We want to find, among 8 films with (010) faces, a crystal whose minimum direct gap is 1.57 eV, allowing 0.09 eV. The minimum direct gap is calculated for one candidate after another with PBEsol in the unnamed code.

Before choosing, we list the mean nearest-neighbour distance of each candidate, which earlier calculations have already provided.

| candidate | crystal structure | film | mean nearest-neighbour distance (Å) |
|---|---|---|---|
| Pb2Bi2Te5(010) | Cm | 12.7 Å | 2.99 |
| CdSbS2Br(010) | C2/m | 3.9 Å | 2.51 |
| In2O3(010) | Pbcn | 5.5 Å | 2.08 |
| Ga4CdBi4S(010) | R3m | 4.4 Å | 2.59 |
| Al2GaInSbAs3(010) | Cm | 6.2 Å | 2.49 |
| YS2(010) | C2/m | 8.5 Å | 2.46 |
| HfTiO4(010) | Pc | 14.8 Å | 1.89 |
| Na5LiC6(010) | Imm2 | 18.2 Å | 1.88 |

Among films with (010) faces, a larger mean nearest-neighbour distance has mostly gone with a smaller minimum direct gap in earlier results. We use this to decide which candidate to try.

1. We start with In2O3(010), which gives 0.71 eV.
2. The result falls short of the target. Next comes Na5LiC6(010), with a smaller mean nearest-neighbour distance of 1.88 Å, and it gives 3.20 eV.
3. The straight line through the two most recent results meets the target at a mean nearest-neighbour distance near 2.01 Å. So HfTiO4(010) is next, at 1.89 Å, and it gives 2.98 eV.

Let us take stock. The results so far, read together with the guiding rule, place the wanted mean nearest-neighbour distance between 1.89 Å and 2.08 Å, with 1.57 eV as the aim. No candidate we have not yet tried falls inside that window, so the search stops here. The nearest we came was 0.71 eV, for In2O3(010).